The biaxial strain in the (001) plane at which the density of HfTa2NbC4 (Cm) reaches 12.385 g/cm³, within 0.020 g/cm³, was determined by calculations with PET-MAD-S 1.6 in UPET. The answer has to be looked for among -2.25, -1.5, -0.75 and 0 %, since runs are possible at these settings only.

The first run, at -0.75 %, gave 12.514 g/cm³.
So far the value is too high. The next setting, 0 %, was picked on the side indicated by the fact that stretching a crystal usually lowers its density, and it gave 12.384 g/cm³.
This lies within the tolerance, and the search was stopped after two runs.